Among crystals of three elements, a crystal with a given bulk modulus

To find which of 10 crystals of three elements reaches a bulk modulus of 172 GPa within 6 GPa, calculations with PBEsol in the unnamed plane-wave code are made candidate by candidate. Earlier calculations provide the mean nearest-neighbour distance for every candidate, as collected in the following table.

| candidate | structure | mean nearest-neighbour distance (Å) |
|---|---|---|
| Si4SnC5 | P3m1 | 1.9016 |
| MgCd2O3 | P3m1 | 2.0848 |
| TaAgO3 | cubic perovskite | 2.1394 |
| In2SbAs | Pmm2 | 2.6944 |
| BaTiO3 | cubic perovskite | 2.1494 |
| B4AsP3 | R3m | 1.9634 |
| LaWO4 | Cmmm | 2.0206 |
| TiAl4Cu | I4/mmm | 2.6205 |
| In4SbP3 | P-43m | 2.5968 |
| LiSbSe2 | I4_1/amd | 2.8053 |

For crystals of three elements, earlier results indicate that the bulk modulus is mostly lower where the mean nearest-neighbour distance is larger. The search uses this as a guide.

First comes Si4SnC5, with a bulk modulus of 198 GPa.

Next, because the value is too high, comes LaWO4, whose mean nearest-neighbour distance of 2.0206 Å is larger. Its result is 173 GPa.

Since this is within the tolerance of the target value, this crystal is the one that was looked for, found after two runs.